## Memo: which of the crystals that contain iridium meets the wanted Drude plasma energy

The question is which of 10 crystals that contain iridium has a Drude plasma energy of 5.683 eV, within 0.200 eV. I calculate the Drude plasma energy with r2SCAN in VASP, one candidate at a time. The candidates and their volumes per atom, taken from earlier calculations, are listed below.

```
candidate    structure  volume per atom (Å³)
Al4CuIr           I422                14.993
VIrRuGe           P4mm                13.753
CuIrMo2           Pmm2                14.276
TiIrRuW           P4mm                15.115
IrRuSiGe          P4mm                13.517
PtIr              R-3m                14.794
RhIr            P4/mmm                14.016
YIr2       cubic Laves                17.918
CuIrW2            Pmm2                14.431
PdIr            P4/mmm                14.530
```

Earlier results for crystals that contain iridium show that those with a larger volume per atom mostly have a lower Drude plasma energy. This relation guides the choice among the candidates.

First run: IrRuSiGe, giving 5.911 eV. That is too high, so the next candidate should have a larger volume per atom. I chose VIrRuGe, whose volume per atom is 13.753 Å³. It gives 5.871 eV. This is the crystal I was looking for, so the search ends here.